Among 13 films with (11-20) faces, one is sought whose surface energy lies within 0.1 J/m² of 1.2 J/m². The surface energy is obtained candidate by candidate from PET-OMat-S calculations in UPET.

Values of the mean nearest-neighbour distance from earlier calculations are given for each candidate in the table below.

```
candidate           crystal structure    film  mean nearest-neighbour distance (Å)
BaHfAs2(11-20)                   R-3m  10.0 Å                                 2.81
Ga2In3Sb4As(11-20)                R3m   6.8 Å                                 2.70
Al3CoAu(11-20)                   P3m1   4.1 Å                                 2.45
MgPb(11-20)                      R-3m   7.1 Å                                 3.05
Y2ScAlO6(11-20)                 P-6m2   5.3 Å                                 1.98
BN(11-20)                    wurtzite   3.8 Å                                 1.46
Mg2Zn2HgTe5(11-20)                R3m   9.1 Å                                 2.71
NiCuRu2(11-20)                   R-3m   6.5 Å                                 2.50
Si3C(11-20)                      P3m1   5.1 Å                                 1.98
SrZnGaPt(11-20)                   R3m   8.7 Å                                 2.68
In4CdP4Se(11-20)                  R3m   6.3 Å                                 2.55
FeCoNi(11-20)                    P3m1   3.8 Å                                 2.35
MgZn4Te5(11-20)                   R3m   6.5 Å                                 2.64
```

The choice is guided by earlier results for films with (11-20) faces, in which a larger mean nearest-neighbour distance is mostly accompanied by a lower surface energy.

The first calculation, for FeCoNi(11-20), yields 2.4 J/m². The value lies above the target, so MgPb(11-20), whose mean nearest-neighbour distance of 3.05 Å is larger, is calculated next, giving 0.4 J/m². The straight line through the two most recent results meets the target at a mean nearest-neighbour distance of about 2.77 Å. Nearest of the rest is BaHfAs2(11-20), at 2.81 Å, with a result of 0.7 J/m². Linear estimation from the last two results points to a mean nearest-neighbour distance near 2.41 Å. Al3CoAu(11-20), whose mean nearest-neighbour distance is 2.45 Å, is the closest left, and it gives 1.3 J/m². That result is within the tolerance, and this crystal is therefore the one sought.